Target: a formation energy of -0.606 eV/atom, within 0.040 eV/atom. The candidates are 10 crystals of two elements. We run PBEsol calculations in the unnamed code, one crystal after another. The mean nearest-neighbour distance of every candidate is already known from earlier calculations. Here they are.

```
candidate    structure  mean nearest-neighbour distance (Å)
ZrC          rock salt                                 2.33
Ni2Si             Pnma                                 2.30
VRe          CsCl type                                 2.60
TiMo3             Cmmm                                 2.69
Si3N4            Fd-3m                                 1.81
CuAg3       Cu3Au type                                 2.79
ZrW2       cubic Laves                                 2.83
LiPt7            Fm-3m                                 2.74
Zr2Ti3              Cm                                 2.88
ErHf           WC type                                 3.22
```

In earlier results for crystals of two elements, candidates whose mean nearest-neighbour distance is larger mostly have a formation energy that is higher. We rely on this when choosing. The search begins with LiPt7, which gives -0.250 eV/atom. Too high. We move to a smaller mean nearest-neighbour distance and try Ni2Si (2.30 Å). The result is -0.625 eV/atom. This crystal matches the target within the tolerance. The search is done.